The task: among 13 crystals of space group C2/m, find one with a transverse speed of sound of 2.5 km/s, within 0.1 km/s. Each candidate is calculated in turn with PET-OMAD-S in UPET. From earlier calculations, we already have the volume per atom for each candidate:

\begin{tabular}{lr}
\hline
candidate & volume per atom (Å³) \\
\hline
Hf3CN2 & 11.7 \\
Zr3CN2 & 12.1 \\
Ta3Mo4 & 16.2 \\
Ti3CN2 & 9.5 \\
GeSn2Se4 & 25.2 \\
SiGeSn2 & 27.6 \\
TaPd5 & 14.8 \\
Sc2AlIn3N6 & 11.4 \\
AlCu3Rh2O6 & 11.0 \\
Sn4TeSe2S & 26.7 \\
W6C5 & 10.7 \\
InSb & 26.2 \\
Al2InCu3O6 & 11.1 \\
\hline
\end{tabular}

For crystals of space group C2/m, earlier results help. When the volume per atom is larger, the transverse speed of sound is mostly lower. The choice follows this trend. Candidate one is InSb. Its calculated transverse speed of sound is 1.2 km/s. Below target, so the search turns to a smaller volume per atom. Ta3Mo4 has 16.2 Å³ and gives 2.4 km/s. That is close enough to 2.5 km/s. The search ends after two runs.